The aim here is to find the biaxial strain in the (0001) plane at which GeSn4Te2S3 (R3m) has an in-plane stress of 0.71 GPa to within 0.07 GPa. We address this with PBE in CP2K 2026.2. Runs are available at -1, -0.5, +0.5 and +1 % and at no other settings.

Beginning at -0.5 %, we find -0.38 GPa. The value so far is too low. Since more stretching needs more tensile stress, the next run moved to +1 %, which gave 0.74 GPa. That result lies within the tolerance, and no further runs were needed. The search took two runs in total. For exactly 0.71 GPa, interpolating between the runs gives a setting of about +0.960 %.